# Candidates among crystals that contain scandium with a prescribed effective electron mass

We sought, among 11 crystals that contain scandium, one with an effective electron mass of 0.779 mₑ, within 0.030 mₑ. The effective electron mass was calculated for one candidate at a time, using r2SCAN in VASP 6.6.1. Structural relaxation had been carried out beforehand with PBEsol. Below, the candidates are listed together with their band gap, taken from earlier calculations.

```json
[
  {"candidate": "ScAl2InSb4 (Pmm2)", "band gap (eV)": 0.96},
  {"candidate": "ScAl2N3 (I-4m2)", "band gap (eV)": 2.93},
  {"candidate": "Sc2O3 (Ia-3)", "band gap (eV)": 4.45},
  {"candidate": "YSc3InN5 (R3m)", "band gap (eV)": 0.91},
  {"candidate": "ScAlO3 (C2/m)", "band gap (eV)": 4.85},
  {"candidate": "MgSc2Se4 (spinel)", "band gap (eV)": 1.52},
  {"candidate": "YScO3 (P-3m1)", "band gap (eV)": 4.08},
  {"candidate": "Sc2ZnO4 (R3m)", "band gap (eV)": 3.22},
  {"candidate": "Sc2GaInO6 (P-6m2)", "band gap (eV)": 2.96},
  {"candidate": "YSc3Ga3N7 (R3m)", "band gap (eV)": 1.09},
  {"candidate": "Sc2AlInN4 (R3m)", "band gap (eV)": 1.47}
]
```

Earlier results for crystals that contain scandium show that those with a larger band gap mostly have a larger effective electron mass, and this trend guided the choice of candidates.

The first candidate, Sc2GaInO6, gives an effective electron mass of 0.431 mₑ. Next, Sc2O3 was chosen for its larger band gap of 4.45 eV, since the previous value was too low. It yields 1.106 mₑ. Following the linear estimate of about 3.73 eV for the band gap, the next candidate was YScO3 (4.08 eV), which yields 1.033 mₑ. Being too high, the value calls for a smaller band gap. For Sc2ZnO4, with 3.22 eV, the result is 0.788 mₑ. This crystal is therefore the one sought, and the search ended after four runs.